# Tuning CuI (wurtzite) to a wanted band gap by varying the thickness of a film with (10-10) faces

The question is at which thickness of a film with (10-10) faces the band gap of CuI (wurtzite) reaches 1.591 eV, within 0.020 eV. I answered it with PBEsol calculations in GPAW. Only the following settings are available for the runs: 3.6, 7.3, 10.9 and 14.5 Å.

At 14.5 Å the result is 1.435 eV.

Since the opening run sat at an extreme of the available settings and fell short, there is only one direction left to go. The next choice is therefore 7.3 Å, which gives 1.591 eV. That is within the tolerance, so the search stops here.